The goal is the biaxial strain in the (001) plane that brings the volume per atom of RbAuSe (Cmcm) to 31.8 Å³, with a tolerance of 0.1 Å³. The runs use PBEsol in Quantum ESPRESSO 7.5. We can run calculations only at -2, -1, 0, +1 and +2 %.

At +1 %, the first calculation yields 32.1 Å³.

The current result is too high, and stretching a crystal usually gives it more volume. The next run therefore uses 0 % and yields 31.8 Å³. This value falls within the tolerance, and the search concludes.